**Finding the biaxial strain in the (0001) plane that gives ZnSe (wurtzite) its wanted in-plane stress**

The task: find the biaxial strain in the (0001) plane that gives ZnSe (wurtzite) an in-plane stress of −0.847 GPa, within 0.200 GPa. We use Stillinger-Weber in LAMMPS 22 Jul 2025. Only the settings -1.5, -0.75, +0.75 and +1.5 % are available for a run, and the search stays within them.

We start at −1.5 % and obtain −1.685 GPa. So far the value is too low. We know that more stretching needs more tensile stress. This points to +0.75 % as the next setting, and it yields 0.847 GPa. A linear estimate gives about −0.76 %. Since −0.75 % is the nearest available setting, we run it and get −0.823 GPa. This meets the target of −0.847 GPa within the tolerance, after three runs in total.